**Which of the cobalt-doped crystals that contain platinum comes closest to the target change in volume per atom**

We set out to find which of 11 cobalt-doped crystals that contain platinum has a change in volume per atom of -1.29 %, within 0.05 %, calculating the change in volume per atom with PET-OMat-S in UPET for one candidate at a time. Previous calculations provide the distance to the site's neighbours for all candidates, which are summarised in the table that follows.

| candidate | crystal structure | defect | mean distance to neighbours (Å) |
|---|---|---|---|
| FeNi6Pt | Fm-3m | Co-doped, cell of 32 atoms | 2.53 |
| V3Pt | Pm-3n | Co-doped, cell of 32 atoms | 2.62 |
| Ni3Pt | Cu3Au type | Co-doped, cell of 32 atoms | 2.52 |
| PdPt2 | I4/mmm | Co-doped, cell of 27 atoms | 2.75 |
| NbPt4MoSi6 | Pm | Co-doped, cell of 24 atoms | 2.37 |
| YPtSb | half-Heusler | Co-doped, cell of 48 atoms | 2.76 |
| Pt | fcc | Co-doped, cell of 27 atoms | 2.76 |
| Ti2Pt2SiGe | P-4m2 | Co-doped, cell of 24 atoms | 2.46 |
| In2Pt | antifluorite | Co-doped, cell of 24 atoms | 2.70 |
| FePt3 | P4/mmm | Co-doped, cell of 32 atoms | 2.71 |
| Ni2Pt2Si3Ge | P4mm | Co-doped, −2% biaxial strain in the (001) plane, cell of 32 atoms | 2.62 |

Among cobalt-doped crystals that contain platinum, a larger distance to the site's neighbours has generally gone together with a larger change in volume per atom in earlier results, so the search was steered accordingly.

The search opened with Co-doped FeNi6Pt, which gave -0.21 %. Since the value lay above the target, the next candidate was Co-doped NbPt4MoSi6, which has a smaller distance to the site's neighbours of 2.37 Å, and its calculation returned -1.55 %. With the value below the target, we moved to Co-doped Ti2Pt2SiGe, whose distance to the site's neighbours of 2.46 Å is larger, and found -1.84 %. Contrary to the trend we had relied on, Co-doped Ti2Pt2SiGe moved the result away from the target, which tells us that more than the distance to the site's neighbours is at work. We went on with the search. As that fell short of the target, Co-doped Ni3Pt followed, a crystal with a larger distance to the site's neighbours (2.52 Å), and it gave -1.32 %. With this result the sought crystal had been found, and no further candidates were examined.